### The strain along [001] under uniaxial stress that gives SiGe5N8 (Pm) a chosen minimum direct gap

This entry records a search for the strain along [001] under uniaxial stress at which SiGe5N8 (Pm) attains a minimum direct gap of 2.54 eV to within 0.01 eV, using PBEsol in Quantum ESPRESSO 7.5. For this question the available runs cover -0.75, 0, +0.75 and +1.5 % only.

The search begins at +1.5 %, where the result is 2.41 eV. The opening run sat at the end of the available range and fell short of the target. Only one direction is left to try, so 0 % follows, with a result of 2.50 eV. By a linear estimate from the last two runs, the target should lie near -0.67 %. Using the closest available setting, -0.75 %, gives 2.53 eV. This meets the target of 2.54 eV within the tolerance, and the search is complete.